Which of 11 crystals that contain tellurium has a volume per atom of 31.193 Å³, within 0.400 Å³? We calculated the volume per atom for one candidate at a time with PBE+D3(BJ) in SIESTA.

The mean atomic mass is already known for each candidate:

| candidate | mean atomic mass (u) |
|---|---|
| ZnCdTe2 (R3m) | 108.25 |
| Hg4TeSe3 (P-43m) | 145.86 |
| Cd3HgTe4 (P-43m) | 131.03 |
| Ga2TeSe (P-3m1) | 86.50 |
| BaLiTeF (P4/nmm) | 72.72 |
| CdHgTeSe (R3m) | 129.89 |
| Hg6Te4SeS (C222) | 152.08 |
| Ga4TeSe2S (P3m1) | 74.56 |
| MgHgTeSe (Pmm2) | 107.87 |
| InTe (P6_3/mmc) | 121.21 |
| ZnIn2Te3Se (Cm) | 108.11 |

Among earlier results for crystals that contain tellurium, those with a higher mean atomic mass mostly have a larger volume per atom, which guides the choice here. The first candidate is ZnIn2Te3Se, with a volume per atom of 32.180 Å³. That is too high, so next is a crystal with a lower mean atomic mass: Ga2TeSe, at 86.50 u. It gives 27.768 Å³. A straight line through the last two results puts the target at a mean atomic mass of about 103.28 u. Of those left, MgHgTeSe comes nearest (107.87 u), and it gives 30.958 Å³. So this is the one, and the search is complete after three runs.